# Screening of crystals that contain arsenic for mean nearest-neighbour distance

Which of 10 crystals that contain arsenic has a mean nearest-neighbour distance of 2.5335 Å, within 0.0100 Å? The mean nearest-neighbour distance is calculated for one candidate at a time with r2SCAN in the unnamed plane-wave code. The mean atomic mass of each candidate is already known:

| candidate | mean atomic mass (u) |
|---|---|
| Al3InSbAs2P (Amm2) | 62.29 |
| AlAsPN (Pmm2) | 36.72 |
| AlIn2SbAs2 (Cm) | 88.04 |
| Ga3Sb2As (Imm2) | 87.94 |
| In3AsP2 (P4mm) | 80.22 |
| CaSiAs2 (I-42d) | 54.50 |
| Ga3InAsP3 (Amm2) | 61.48 |
| Al5As2P2N (R3m) | 36.07 |
| Al3CuAs2Se2 (P-4m2) | 56.53 |
| BeGeAs2 (I-42d) | 57.87 |

Earlier results for crystals that contain arsenic show that those with a higher mean atomic mass mostly have a larger mean nearest-neighbour distance, which guides the choice of candidates.

1. The first candidate, AlAsPN, gives a mean nearest-neighbour distance of 2.0831 Å.
2. Since the value is too low, Ga3Sb2As follows, with its higher mean atomic mass of 87.94 u. The result is 2.5265 Å.

It is thus the crystal sought, found after two runs.